Setting the density of Ta (bcc) by pressure

The goal is the pressure at which Ta (bcc) has a density of 17.505 g/cm³, to within 0.060 g/cm³. Each run uses PBEsol in VASP. The available settings are 0, 4, 8 and 12 GPa. No others can be computed.

At 8 GPa, the result is 17.633 g/cm³. The value so far is too high. Since pressure raises the density, the next setting is 0 GPa. It gives 17.016 g/cm³. The target is crossed somewhere between 0 GPa and 8 GPa. A run at 4 GPa gives 17.332 g/cm³. Result of the search: no setting fits. 17.505 g/cm³ sits between the values for the neighbours 4 GPa and 8 GPa, and both are too far off. The nearer is 8 GPa, at 17.633 g/cm³. Joining the two results by a straight line gives about 6.3 GPa.